Selecting among crystals that contain silver by elastic constant C11

Among 12 crystals that contain silver, we look for one with an elastic constant C11 of 99.12 GPa, to within 8.00 GPa. Candidates are calculated one after another with MACE-MPA-0+D3(BJ) in MACE.

Previous calculations supply the volume per atom for all candidates. They are collected in the following table.

| candidate | volume per atom (Å³) |
|---|---|
| ScAgPt3O8 (R3m) | 12.495 |
| AlAgTe2 (P3m1) | 26.339 |
| TaAg3Sb2O9 (P-3m1) | 12.573 |
| AlAgSe2 (I-42d) | 24.304 |
| Na2TlAgO2 (I4mm) | 17.367 |
| AgH (wurtzite) | 10.948 |
| La2Ag2Ge3O10 (I4/mmm) | 12.240 |
| ScAlAg2O4 (P-6m2) | 12.530 |
| Ta2AgBiO7 (P4/mmm) | 14.848 |
| AgCl (wurtzite) | 26.744 |
| InAgSe2 (P-4m2) | 27.826 |
| In2CuAgS4 (P-4m2) | 22.675 |

The choice of candidate rests on a trend from earlier results for crystals that contain silver. Those with a larger volume per atom mostly show a lower elastic constant C11.

1. We start with AlAgTe2 and obtain 71.77 GPa.
2. This is too low, so the next candidate has a smaller volume per atom: AlAgSe2, at 24.304 Å³. It gives 76.26 GPa.
3. A straight line through the last two points reaches the target at a volume per atom near 13.943 Å³. Closest among the rest is Ta2AgBiO7, with 14.848 Å³, giving 186.82 GPa.
4. The linear estimate from the last two results places the target near a volume per atom of 22.349 Å³. The closest candidate left is In2CuAgS4 (22.675 Å³), which yields 100.58 GPa.

With 100.58 GPa, In2CuAgS4 meets the target after four runs.